## The electron affinity of single layers and the search for a target value

Among 9 single layers, we look for one whose electron affinity comes to 3.75 eV, with a tolerance of 0.10 eV. We compute the electron affinity candidate by candidate, using rSCAN in GPAW 26.7.0. The calculations use crystal structures that we relax beforehand with PBEsol. The table below lists the band gap for each candidate, taken from earlier calculations.

| candidate | band gap (eV) |
|---|---|
| CaI2 | 4.27 |
| ZrHfSe2S2 | 0.74 |
| PbI2 | 2.89 |
| SnPbSeS | 1.31 |
| ZrHfSnSe6 | 0.91 |
| MnPS3 | 0.25 |
| CdI2 | 2.92 |
| Zr2SeS3 | 1.03 |
| In4Br3Cl | 2.43 |

Earlier results show a trend for single layers. When their band gap is larger, their electron affinity is mostly smaller, so I let this guide the choice. We start with Zr2SeS3, whose electron affinity comes out at 5.36 eV. Because the result is too high, we move to a larger band gap and choose PbI2 (2.89 eV). Its result is 3.70 eV. This matches 3.75 eV within the tolerance, so the search ends here after two runs.